The goal is a density of states near the Fermi level of 0.40 states/eV per atom, with a tolerance of 0.01 states/eV per atom, among 8 films that contain tantalum. We work through them one by one with PBE calculations in CP2K 2026.2.

The table below lists the mean nearest-neighbour distance for every candidate, taken from earlier calculations.

| candidate | crystal structure | film | mean nearest-neighbour distance (Å) |
|---|---|---|---|
| Zr2TiTaSi4(100) | – | 7 Å, Ta at the surface | 2.52 |
| HfTaO4(11-20) | R-3m | 3.5 Å | 1.97 |
| TaSiGe(0001) | P3_212 | 6.6 Å | 2.63 |
| TaWO4(100) | Cmmm | 10.5 Å | 1.97 |
| TaNbC2(11-20) | P-6m2 | 9.2 Å | 2.09 |
| Ta3B4(010) | Immm | 8.2 Å | 2.03 |
| Ta10C3S5N2(11-20) | – | 8 Å, N at the surface | 2.22 |
| TiTaSiGe(100) | Pmn2_1 | 7.0 Å | 2.53 |

We can lean on what is known for films that contain tantalum. There, those with a larger mean nearest-neighbour distance have mostly shown a higher density of states near the Fermi level, and this guides the choice.

We start with TiTaSiGe(100), and its density of states near the Fermi level comes out at 0.77 states/eV per atom.

We're over the target, so the next candidate should have a smaller mean nearest-neighbour distance. HfTaO4(11-20) has 1.97 Å, and it comes out at 0.40 states/eV per atom.

So this crystal is the match, and the search ends after two runs.